**Locating the biaxial strain in the (001) plane that sets the density of CuAsS (Pnma)**

We sought the biaxial strain in the (001) plane at which the density of CuAsS (Pnma) reaches 4.90 g/cm³, within 0.01 g/cm³, using PBEsol calculations in VASP 6.6.1. The calculations are limited to 0, +0.75, +1.5 and +2.25 %.

We started at 0 % and obtained 4.99 g/cm³. So far the result is too high. It is known that stretching a crystal usually lowers its density. The search therefore moves to +1.5 %. There the value is 4.93 g/cm³. The last two runs define a straight line that meets the target at roughly +2.25 %. The nearest setting we could use was +2.25 %, and it gave 4.90 g/cm³. This meets the tolerance. In total, the search required three runs.

The table that follows reports each run in the order of calculation.

| strain (%) | density (g/cm³) |
|---|---|
| 0 | 4.99 |
| 1.5 | 4.93 |
| 2.25 | 4.90 |